### Searching crystals that contain molybdenum for one with the wanted maximum atomic spin moment

I went looking among 11 crystals that contain molybdenum for one with a maximum atomic spin moment of 1.512 μB (tolerance 0.100 μB), running CP2K 2026.2 with PBE on one candidate after another. The atomic positions and cells were taken from a prior PBEsol relaxation. I already had the density of states near the Fermi level of every candidate from previous calculations, listed below.

| candidate | DOS within 0.2 eV of the Fermi level (states/eV per atom) |
|---|---|
| TiPt4Mo (F-43m) | 0.918 |
| Mn3MoGe4 (R3) | 0.547 |
| MoO2 (P4_2/mnm) | 1.158 |
| CrMoN2 (R-3m) | 0.521 |
| CoMoGe (P-62m) | 0.868 |
| VMoSi (half-Heusler) | 0.682 |
| In2FeCu4Mo (R-3m) | 1.390 |
| MoO2 (I4_1/amd) | 1.184 |
| MnMoCN (P-6m2) | 0.650 |
| Co3MoGe4 (R3) | 0.760 |
| MnMoB2 (I-4m2) | 0.328 |

I chose with one rule in mind: for crystals that contain molybdenum, earlier results show the density of states near the Fermi level and the maximum atomic spin moment mostly move in opposite directions, so a higher density of states near the Fermi level points to a smaller maximum atomic spin moment. First up was MnMoCN, at 2.388 μB. The result exceeded the target, and a candidate with a higher density of states near the Fermi level was chosen, TiPt4Mo at 0.918 states/eV per atom. This gave 1.135 μB. The last two points, on a straight line, suggest a density of states near the Fermi level of about 0.837 states/eV per atom. Among those left, CoMoGe is nearest with 0.868 states/eV per atom. It came out at 0.898 μB. The result for CoMoGe moved away from the target, against the rule of thumb, so the density of states near the Fermi level clearly isn't all that counts. I carried on with the search. As the last result was too low, the search moved to a lower density of states near the Fermi level and took VMoSi (0.682 states/eV per atom), giving 1.512 μB. So this one fits, and I did not need to look further.